Goal: a Debye temperature of 462 K, with a tolerance of 10 K. Candidates: 13 crystals that contain selenium. Method: PBEsol in VASP, one crystal per run. Candidates with their known mean atomic mass:

| candidate | structure | mean atomic mass (u) |
|---|---|---|
| CdPb3Se4 | R-3m | 131 |
| GePbTeSe | R3m | 122 |
| Pb4SeS3 | Pmmm | 125 |
| Y3BiSeSO4 | Amm2 | 65 |
| Fe2Se3S | Pm | 63 |
| ZnCd3Se3S | Amm2 | 84 |
| MgSiSe3 | R-3 | 58 |
| NaBiTeSe | R3m | 110 |
| CaZrSeO2 | P4/mmm | 48 |
| Zn3Be3Te2Se3S | P31m | 62 |
| SrCa2Se3 | P-3m1 | 67 |
| MgZnSe2 | R3m | 62 |
| La2SeO2 | P-3m1 | 78 |

In earlier results on crystals that contain selenium, mean atomic masses and Debye temperatures mostly move in opposite directions: a higher mean atomic mass, a lower Debye temperature. That guides the choice.

The first candidate is Y3BiSeSO4. Its Debye temperature comes out as 274 K.

To bring the value up, the next candidate has a lower mean atomic mass: CaZrSeO2 (48 u). It returns 459 K.

The search ends here, after two runs. This crystal is the one sought.